This search finds the share of In replaced by Al that brings the lattice parameter c of GaIn3P4 (Pm) to 7.084 Å, with a tolerance of 0.020 Å. All runs were done with PBEsol in SIESTA. For this question, the choice is limited to 0, 33.3, 66.7 and 100 %, since those are the only settings at which runs are possible.

The first run, at 100 %, gives 6.692 Å. We began at the edge of the range of settings, and the value fell short. The search can only continue on the remaining side, and the next candidate is 66.7 %, giving 6.815 Å. The direction was right, but the step was too short. The next run, further on at 33.3 %, gives 6.951 Å. From a linear estimate through the last two points, the target should be reached at roughly 1 %. Running at the nearest setting, 0 %, gives 7.083 Å. This falls inside the tolerance, so no further runs are needed. In total the search took four runs.